To find the biaxial strain in the (0001) plane at which NaInO2 (R-3m) has a band gap of 4.045 eV (within 0.009 eV), calculations were run with GLLB-SC using GPAW 26.7.0. The geometries were not relaxed with the method used for the values here, but with PBE. Within this data set, results can only be looked up at 0, +0.8, +1.6 and +2.4 %.

The first run, at 0 %, gives 4.223 eV.

The search started at one end of the available settings. That first value is too high, so the remaining candidates all lie on one side, and +0.8 % comes next. Its result is 4.178 eV.

The direction was right, but the step was too short. The next run, at +1.6 %, gives 4.130 eV.

The last two runs define a straight line that meets the target at about +3.02 %. The nearest setting available is +2.4 %, where the calculation gives 4.041 eV.

The result is within the tolerance, so the search stops here.